Finding the strain along [1-100] under uniaxial stress that gives MoS2 (R3m) a set minimum direct gap

We calculate the minimum direct gap of MoS2 (R3m) with PBE0 in PySCF 2.15.1 at several values of the strain along [1-100] under uniaxial stress until it equals 3.07 eV within 0.01 eV. Before these calculations, the structures were relaxed using HSE06+D3. Only the settings -2, -1, 0, +1 and +2 % are available for runs.

The first run, at 0 %, gives 3.03 eV.

Too low, and one run shows no direction, so a second run follows at +1 %: 2.96 eV.

The last two runs, joined by a straight line, point to about -0.6 %. At -1 %, the closest available, the result is 3.08 eV.

This lies within the tolerance. Done after three runs.

Here are the runs in the order they were carried out.

| strain (%) | minimum direct gap (eV) |
|---|---|
| 0 | 3.03 |
| 1 | 2.96 |
| -1 | 3.08 |